We are looking among 11 crystals of space group P3m1 for one with a Fermi velocity of 2.5 ×10⁵ m/s, to within 0.2 ×10⁵ m/s. Each candidate is calculated separately with PBEsol in FLEUR. Keep in mind that the geometries were taken from a PBE relaxation done beforehand.

Below is the mean atomic mass of each candidate, known before the search starts.

| candidate | mean atomic mass (u) |
|---|---|
| Nb2CO | 53.46 |
| TiAlIr | 89.02 |
| AlCoPt | 93.67 |
| BeNiO2 | 24.93 |
| Mn2TeSe | 79.11 |
| TiMoN2 | 42.96 |
| VMoC | 52.97 |
| InNiAuSn | 122.30 |
| CuPd2Sn | 98.77 |
| EuSnN2 | 74.67 |
| NiPtRu2 | 113.98 |

Earlier results tell us that for crystals of space group P3m1, the Fermi velocity is mostly higher when the mean atomic mass is higher. That guides the choice here.

First up is VMoC, with a result of 4.6 ×10⁵ m/s. Above target, so we go to BeNiO2, whose mean atomic mass is lower at 24.93 u. Result: 1.2 ×10⁵ m/s. From the two latest results, a straight line gives a mean atomic mass of roughly 35.65 u. Among those left, TiMoN2 is nearest with 42.96 u, and its result is 2.4 ×10⁵ m/s. This is close enough to the target of 2.5 ×10⁵ m/s, and the search ends with this crystal after three runs.